Search among carbon-doped crystals for a given maximum gap near the Fermi level

I am looking for a crystal among 11 carbon-doped crystals whose maximum gap near the Fermi level is 9.53 eV, give or take 0.20 eV. Each candidate is calculated separately with GFN1-xTB in tblite 0.8.0.

The table below lists the distance to the site's neighbours of each candidate from earlier calculations.

```
candidate,crystal structure,defect,mean distance to neighbours (Å)
B2PN,Cm,"C-doped, cell of 24 atoms",1.657
Si4Ge5Sn,Cm,"C-doped, cell of 30 atoms",2.073
B6PN5,R3,"C-doped, cell of 48 atoms",1.610
Si2Ge,P-3m1,"C-doped, cell of 24 atoms",2.125
BN,wurtzite,"C-doped, cell of 36 atoms",1.580
Si3Ge,R3m,"C-doped, +1.5% biaxial strain in the (0001) plane, cell of 28 atoms",2.041
SiGe,P3m1,"C-doped, cell of 54 atoms",2.149
Si,R-3m,"C-doped, +1% biaxial strain in the (111) plane, cell of 32 atoms",2.053
AlB5N6,Cm,"C-doped, cell of 48 atoms",1.621
Si5PbN8,R-3m,"C-doped, cell of 28 atoms",1.992
B6AsP5,Cm,"C-doped, cell of 36 atoms",1.687
```

Earlier results for carbon-doped crystals show that those with a larger distance to the site's neighbours mostly have a smaller maximum gap near the Fermi level. This relation guides the choice among the candidates.

For C-doped B2PN, the first candidate, I get 1.74 eV.

Since the result is below the target, I picked a crystal with a smaller distance to the site's neighbours: C-doped BN, at 1.580 Å. It gives 9.39 eV.

This crystal meets the criterion, so I stopped after two runs.